This section searches 12 crystals that contain indium for one with a volume per atom of 42.419 Å³ within 0.800 Å³. Each candidate's volume per atom is calculated in turn with r2SCAN, using the unnamed plane-wave code. The table below lists the known mean atomic mass of each candidate.

| candidate | mean atomic mass (u) |
|---|---|
| In4SbAs2P (R3m) | 95.2 |
| InAuSn (R-3m) | 143.5 |
| LuGaIn2O6 (P-6m2) | 57.0 |
| AlIn2N3 (P3m1) | 49.8 |
| AlIn3 (P4/mmm) | 92.9 |
| In2BSb3 (P-3m1) | 101.0 |
| InAu2PdSb (P3m1) | 147.4 |
| LiInO (P4/mmm) | 45.9 |
| ScAl2InN4 (P4/mmm) | 33.7 |
| InCuC2O6 (R-3) | 29.8 |
| InTlPb2I6 (Amm2) | 149.5 |
| InCuSn (half-Heusler) | 99.0 |

In earlier work on crystals that contain indium, those with a higher mean atomic mass were mostly found to have a larger volume per atom. Candidates are picked with this in mind. First to be calculated is In4SbAs2P, with a volume per atom of 29.404 Å³. The value falls short of the target, so the next candidate should have a higher mean atomic mass. InTlPb2I6, at 149.5 u, gives 42.044 Å³. This crystal is therefore the one being looked for.